## Tuning the volume per atom of TiWO5 (Pmn2_1) by biaxial strain in the (010) plane

For TiWO5 (Pmn2_1), the volume per atom should reach 13.359 Å³, give or take 0.020 Å³. The setting varied is the biaxial strain in the (010) plane, and each run uses PBE in CP2K. Runs are available only at the following settings: -1, -0.5, 0, +0.5 and +1 %.

The first calculation is done at -1 % and comes out at 13.294 Å³. So far the result is too low. It is known that stretching a crystal usually gives it more volume, which points the search toward 0 %. That run gives 13.447 Å³. A linear estimate based on the last two runs suggests -0.58 %. Since -0.5 % is the nearest setting available, that is where the next run goes. It gives 13.365 Å³. This is close enough to 13.359 Å³, so no further runs are needed.

Here is the full list of runs, kept in the order in which they were made.

```json
[
  {"strain (%)": -1, "volume per atom (Å³)": 13.294},
  {"strain (%)": 0, "volume per atom (Å³)": 13.447},
  {"strain (%)": -0.5, "volume per atom (Å³)": 13.365}
]
```